The volume per atom of crystals that contain hafnium and the choice of a candidate

The search is for a crystal among 12 crystals that contain hafnium whose volume per atom is 19.71 Å³, within 0.30 Å³. Candidates are calculated one at a time with PBE in VASP 6.6.1.

The search can draw on the mean atomic mass of each candidate, already known and given in the table below.

```
candidate      structure  mean atomic mass (u)
Zr2Hf2C3N           R-3m                 73.68
Hf9CoW4         P6_3/mmc                171.48
SrHfRuPbO6          Pmmm                 67.04
BaNaHfBiO6      P4_2/mmc                 64.38
Sr2HfTiO6           I4/m                 49.76
Hf3Ni3Sb4          I-43d                119.86
Zr3HfN4             C2/m                 63.52
Hf3NbN4             Cmmm                 85.55
KHf2BiO6           Fm-3m                 70.11
HfSiGe4N8           C2/m                 43.51
HfNbC2            P4/mmm                 73.85
HfPtGe      half-Heusler                148.73
```

Earlier results for crystals that contain hafnium show that those with a higher mean atomic mass mostly have a larger volume per atom. This relation guides the choice among the candidates.

The calculation for the first candidate, Hf3NbN4, yields 11.46 Å³. This is too low, so a crystal with a higher mean atomic mass comes next: Hf9CoW4, with a mean atomic mass of 171.48 u. It gives 19.77 Å³. The result agrees with 19.71 Å³ within the tolerance, which identifies this crystal as the one sought.